Strain along [0001] under uniaxial stress needed for ZnCd3Te2Se2 (P3m1) to reach a target maximum zone-centre phonon frequency without LO shift

At which strain along [0001] under uniaxial stress does the maximum zone-centre phonon frequency without LO shift of ZnCd3Te2Se2 (P3m1) come to 208.48 cm⁻¹, within 0.70 cm⁻¹? PBE calculations in the unnamed code were used to find out. The available runs covered -4.5, -3, -1.5 and 0 %, and nothing in between or beyond.

Run one was done at 0 % and gave 201.47 cm⁻¹. Since the first run was already at the limit of the range and gave too low a value, the remaining settings all lay in one direction. -3 % was selected next. Result: 210.82 cm⁻¹.

The target lay between the results at -3 % and 0 %, so -1.5 % was run next. It gave 207.16 cm⁻¹. No setting met the tolerance. The target of 208.48 cm⁻¹ lay between the results for the neighbouring settings -3 % and -1.5 %, but neither result was close enough. The closest was -1.5 %, with 207.16 cm⁻¹. Linear interpolation between the two put the target at about -2.0 %.